## Searching films that contain tin for a given electron affinity

This section looks for one among 9 films that contain tin with an electron affinity of 4.398 eV, within 0.060 eV. Candidates are calculated one at a time with PBEsol in VASP.

Earlier calculations give the mean nearest-neighbour distance for every candidate. They are listed below.

```
candidate          crystal structure                     film  mean nearest-neighbour distance (Å)
Sn3PbO8(100)                    Cmmm                   10.2 Å                                 2.04
SnPbSeS(11-20)                  P3m1                    6.2 Å                                 2.62
HfSnS4(110)                        –    8 Å, S at the surface                                 2.44
Cs2SnBrCl5(100)                 I4mm                    7.4 Å                                 2.70
Ge2SnN4(010)                  P2_1/m                    8.0 Å                                 1.84
Mg2Zn3SnO6(10-10)                  –  10 Å, Sn at the surface                                 2.02
NaSnN(11-20)                  P6_3mc                    6.6 Å                                 2.15
Sn2PbTe2Se(11-20)               P3m1                    6.6 Å                                 2.82
TiSnO4(100)                    I-4m2                    3.8 Å                                 1.90
```

Earlier work on films that contain tin gives a rule. A larger mean nearest-neighbour distance mostly means a smaller electron affinity. The search follows this rule.

First, TiSnO4(100) is calculated. The result is 4.878 eV. The result is too high. The next candidate is Sn3PbO8(100), with a larger mean nearest-neighbour distance of 2.04 Å. It gives 6.761 eV. For Sn3PbO8(100), the value moved away from the target, against the rule. The mean nearest-neighbour distance alone does not decide the result. The search continues. Sn2PbTe2Se(11-20) follows, chosen for its larger mean nearest-neighbour distance of 2.82 Å. Result: 4.104 eV. A straight line through the last two results puts the target at a mean nearest-neighbour distance of about 2.73 Å. Of the candidates left, Cs2SnBrCl5(100) comes nearest, at 2.70 Å. It gives 4.408 eV. This crystal fits. Four runs were made in all.